A survey of crystals that contain gallium in pursuit of a target band gap

One at a time, 12 crystals that contain gallium are examined with RPBE in Quantum ESPRESSO to find a crystal whose band gap comes to 1.833 eV, within 0.100 eV. Before these calculations, the structures were relaxed with a different method, PBE.

For each candidate, the mean atomic mass is available in advance, as shown here.

| candidate | structure | mean atomic mass (u) |
|---|---|---|
| ScAlGaInN4 | Pm | 39.1 |
| Ga2Cu | CdI2 type | 67.7 |
| AlGa2As3 | P3m1 | 65.2 |
| LaScGa2O6 | P4/mmm | 41.9 |
| LaLuGa2O6 | P4/mmm | 54.9 |
| Ga2In2Bi3As | R3m | 133.9 |
| YAlGaN3 | Cc | 37.9 |
| GaInO3 | R32 | 46.5 |
| GaInBN3 | P3m1 | 39.6 |
| Al7GaN8 | P3m1 | 23.2 |
| Ga3AlN4 | Pm | 36.5 |
| AlGa2Sb3 | P3m1 | 88.6 |

Previous results for crystals that contain gallium reveal that the mean atomic mass and the band gap tend to move in opposite directions, those with a higher mean atomic mass mostly having a smaller band gap. This helps to narrow the search.

For AlGa2Sb3, the first crystal examined, the result is 0.161 eV.

Since the value is too low, the next candidate should have a lower mean atomic mass. GaInO3, with 46.5 u, gives 1.542 eV.

Linear estimation gives a mean atomic mass of about 37.6 u for the target. Among the candidates left, YAlGaN3 lies nearest at 37.9 u, and its result is 2.556 eV.

The target should lie near a mean atomic mass of 44.0 u, by a straight line through the last two results. LaScGa2O6 has 41.9 u, the nearest value left. The calculation gives 1.845 eV.

With this value close to 1.833 eV, the search has found its crystal after four runs.